# Finding the share of Ti replaced by Al that gives TiB2 (P6/mmm) a chosen density

At which share of Ti replaced by Al does the density of TiB2 (P6/mmm) reach 3.282 g/cm³ within 0.070 g/cm³? Determined by calculations with LDA in CP2K. Of all settings, only 0, 33.3, 66.7 and 100 % can be used for runs.

Run 1 at 66.7 %: 3.759 g/cm³. The value is too high, and the direction is not yet known. A second run at 33.3 % gives 4.252 g/cm³. By a straight line through the last two runs, the target lies at about 99 %. Run at 100 %, the nearest available: 3.273 g/cm³. That matches 3.282 g/cm³ within tolerance, and the search stops here, after three runs.